Which of 15 crystals that contain calcium has an effective electron mass of 0.292 mₑ, within 0.030 mₑ? We calculate the effective electron mass one candidate at a time with PBEsol in GPAW. Earlier calculations give the minimum direct gap of each candidate, listed below.

```
candidate	minimum direct gap (eV)
Ca2GaAgTe4 (I-42m)	1.3
Ca2ScVO6 (I4/m)	1.6
Ca3ZrTi2O9 (P-3m1)	2.4
BaCaTi2O6 (Amm2)	2.5
CaS (rock salt)	3.0
CaZn5O6 (R3)	1.1
Ca6Sb3Br2Cl (P31m)	1.5
RbCaBr3 (cubic perovskite)	4.3
CsRbCa2Cl6 (P4/mmm)	5.4
CaMgC2O6 (R-3)	5.5
Sr2CaTi3O9 (P4/mmm)	2.2
SrCaO2 (P-6m2)	3.3
Ca2MgBi2H4O10 (P-1)	1.6
Rb2CaSnIBr5 (Pmmm)	1.0
Ca4SbAsO (I4mm)	1.2
```

In earlier results for crystals that contain calcium, the ones whose minimum direct gap is larger mostly have an effective electron mass that is larger, so the minimum direct gap is a useful guide here. We start with Rb2CaSnIBr5, which gives an effective electron mass of 0.198 mₑ. Below the target. Ca2GaAgTe4 has a larger minimum direct gap, 1.3 eV, and gives 0.182 mₑ. The step to Ca2GaAgTe4 went against expectations and away from the target. The minimum direct gap alone does not decide the outcome, and we continue from here. Since the value is too low, we try Ca2MgBi2H4O10, which has a larger minimum direct gap (1.6 eV). It gives 0.508 mₑ. A straight line through the last two results puts the target at a minimum direct gap of about 1.4 eV. Of the candidates left, Ca6Sb3Br2Cl comes nearest (1.5 eV), and it gives 0.310 mₑ. That matches the target of 0.292 mₑ, and the search ends after four runs.